## Finding the biaxial strain in the (111) plane that gives W (bcc) a chosen density

The density of W (bcc) is to be brought to 19.20 g/cm³, within 0.05 g/cm³, by a suitable choice of biaxial strain in the (111) plane. The calculations use EAM in LAMMPS 22 Jul 2025. Only the settings -2, -1, 0, +1 and +2 % are available for runs.

The first run, at −2 %, gives 20.17 g/cm³.

Here the value is too high, and stretching a crystal usually lowers its density. This points to 0 % as the next setting, which yields 19.72 g/cm³.

A straight line through the last two runs reaches the target at about +2.3 %. The nearest available setting is +2 %, which gives 19.20 g/cm³.

The target, 19.20 g/cm³, is reached within the tolerance, so the search ends.

All runs from the preceding steps appear in the table below, kept in the order in which they were made.

```
strain (%)  density (g/cm³)
−2                    20.17
0                     19.72
2                     19.20
```